Among 9 crystals that contain sulfur, one with an effective hole mass of 0.51 mₑ, within 0.01 mₑ, is sought. Calculations use TPSS in Quantum ESPRESSO 7.5, one candidate per run. Crystal structures were relaxed beforehand with PBEsol. The minimum direct gap of each candidate is known from earlier calculations and is listed below.

```
candidate         minimum direct gap (eV)
BeS (wurtzite)                      5.387
KLaS2 (R-3m)                        3.002
ZnS (wurtzite)                      2.492
MgZn6HgS8 (P3m1)                    1.302
MgS (wurtzite)                      3.718
Zn6CdHgS8 (P3m1)                    1.045
MgS (rock salt)                     4.181
CdS (wurtzite)                      1.418
Zn2CdHgS4 (Cm)                      1.056
```

The choice is guided by earlier results for crystals that contain sulfur: where the minimum direct gap is larger, the effective hole mass is mostly larger as well.

The search starts with KLaS2: effective hole mass is 0.78 mₑ.

To bring the value down, Zn6CdHgS8 (minimum direct gap 1.045 eV, so smaller) is tried: 0.51 mₑ.

That meets the target within the tolerance. This crystal is the one sought, and the search ends here.